# Tuning the effective hole mass of CdSi2SnO6 (C2/c) by changing the biaxial strain in the (001) plane

Using PBEsol in VASP, we will search for the biaxial strain in the (001) plane at which the effective hole mass of CdSi2SnO6 (C2/c) comes to 1.29 mₑ, allowing a deviation of 0.01 mₑ. Before you choose, check which settings are available. The calculations exist only for -2.4, -1.2, 0, +1.2 and +2.4 %.

Starting at 0 %, the result is 1.26 mₑ. That is too low. With only one run, we do not yet know which way to go, so a second run is made at −1.2 %. It gives 1.23 mₑ. A straight line through the last two runs reaches the target at about +1.2 %. The nearest available setting is +1.2 %, which gives 1.29 mₑ. This result is close enough to the target of 1.29 mₑ, and the search stops here after three runs.